**Search among crystals of space group P4_2/mnm for a target density**

The search covers 12 crystals of space group P4_2/mnm, with a target density of 6.827 g/cm³ and a tolerance of 0.200 g/cm³. Calculations are made with PBE in VASP 6.6.1, one candidate at a time. Known values of the mean atomic mass for all candidates are as follows.

```
candidate  mean atomic mass (u)
Cr2TeO6                      36
Li3CuO3                      19
Ni2TeO6                      38
GeO2                         35
Li3AgO3                      25
Ta2VO6                       57
CaTa2O6                      55
Zn3Co                        64
Ga3Fe                        66
Li3AuO3                      38
CrF2                         30
Ta                          181
```

Earlier results for crystals of space group P4_2/mnm show that those with a higher mean atomic mass mostly have a higher density. This is used to guide the choice of candidates.

The first candidate is Li3CuO3, with a density of 3.165 g/cm³. This is too low, so a crystal with a higher mean atomic mass is taken next: Ga3Fe, with 66 u. It gives 6.827 g/cm³. The target of 6.827 g/cm³ is met by Ga3Fe at 6.827 g/cm³ after two runs.